The aim is to find, among 9 films with (11-20) faces, one with an electron affinity of 3.980 eV within 0.100 eV. Candidates are calculated one after the other with BLYP in SIESTA 5.4.2. Structural relaxation was done separately, with PBEsol, before these calculations.

The following table gives each candidate with its band gap, taken from earlier calculations.

```
candidate         crystal structure    film  band gap (eV)
ScAlN2(11-20)                  R-3m   6.1 Å          1.305
GaInAs2(11-20)                 P3m1   8.3 Å          1.290
Li2NbBiO6(11-20)                R-3   7.8 Å          0.994
RhF3(11-20)                    R-3c   4.9 Å          0.280
ZnTe(11-20)                wurtzite   8.6 Å          2.370
LuYO3(11-20)                   P3m1   5.4 Å          2.502
Al4C3(11-20)                   R-3m   6.7 Å          1.533
MgCdSeS(11-20)                 P3m1   8.3 Å          2.551
GaAlAs2(11-20)                  R3m  12.0 Å          1.149
```

For films with (11-20) faces, earlier results indicate that the electron affinity is mostly smaller where the band gap is larger. The choice of candidates follows this. The first candidate is ScAlN2(11-20), with an electron affinity of 2.115 eV. The result falls short of the target. The next candidate therefore has a smaller band gap: Li2NbBiO6(11-20) (0.994 eV), which gives 5.807 eV. A straight line through the last two results puts the target at a band gap of about 1.148 eV. Of the remaining candidates, GaAlAs2(11-20) comes nearest (1.149 eV) and gives 3.676 eV. For the target of 3.980 eV, the computed values and the search rule place the required band gap between 0.994 eV and 1.149 eV. No remaining candidate has band gap in this range, so the search was stopped after three runs. The nearest value obtained was 3.676 eV, for GaAlAs2(11-20).